Which of 14 oxygen vacancies reaches a defect formation energy of 3.867 eV within 0.200 eV? I address this with PBEsol calculations in Quantum ESPRESSO, one candidate after another. From earlier calculations, I have the following values of maximum shift of a host atom for the candidates.

```
candidate   crystal structure                                                                defect  max. shift of a host atom (Å)
Hf2SiGeO8                 I-4                            O vacancy (next to 1 Ge), cell of 23 atoms                          0.345
TiRu3O8                   R-3                            O vacancy (next to 3 Ru), cell of 23 atoms                          0.200
LaAlO3                   Imma                             O vacancy (site 1 of 2), cell of 39 atoms                          0.090
ScTaPb2O6                Amm2                            O vacancy (next to 2 Sc), cell of 29 atoms                          0.165
TiGeO4                 I4_1/a                                           O vacancy, cell of 23 atoms                          0.376
KPd2O3                   R-3m                                           O vacancy, cell of 23 atoms                          0.158
AlGaIn2O6               P-6m2                            O vacancy (next to 1 Al), cell of 29 atoms                          0.166
NiO                      R-3m                                           O vacancy, cell of 27 atoms                          0.136
Ti3NbO8                  Pmm2                             O vacancy (site 6 of 6), cell of 23 atoms                          0.154
Zr2HfTiO8                  Cm                             O vacancy (site 7 of 8), cell of 35 atoms                          0.092
NaLiTaNbO6                 C2                             O vacancy (site 2 of 3), cell of 29 atoms                          0.196
NaLiNb2O6                  R3                             O vacancy (4-fold site), cell of 39 atoms                          0.150
Ag2O                 P4_2/nnm  O vacancy, +1.5% biaxial strain in the (001) plane, cell of 23 atoms                          0.358
BaTi2As2O              P4/mmm                                           O vacancy, cell of 23 atoms                          0.065
```

In earlier results for oxygen vacancies, candidates with a larger maximum shift of a host atom mostly showed a lower defect formation energy. I choose the next candidate accordingly. The O vacancy in ScTaPb2O6 is calculated first and gives 4.843 eV. Too high. A crystal with a larger maximum shift of a host atom comes next, namely the O vacancy in TiRu3O8 at 0.200 Å, which gives 3.854 eV. I therefore take this crystal as the one I was looking for, since its result meets the target within the tolerance. In total I made two runs.